Finding the right strain along [010] under uniaxial stress for a target volume per atom of Si4Ge5Sn (Cm)

We want to find the strain along [010] under uniaxial stress at which Si4Ge5Sn (Cm) has a volume per atom of 23.39 Å³, to within 0.02 Å³. The calculations use PET-OMat-S in UPET 0.3.1. Keep in mind that the runs are limited to -1.5, -0.75, 0, +0.75 and +1.5 %.

At 0 %, the first result is 23.30 Å³. The current value is too low. From physics, stretching a crystal usually gives it more volume, so the search moves on to +1.5 %. The result is 23.49 Å³.

Drawing a straight line through the last two results, we expect the target at about +0.71 %. At +0.75 %, the nearest setting we can use, the result is 23.39 Å³. That is within the tolerance, so the search ends here after three runs.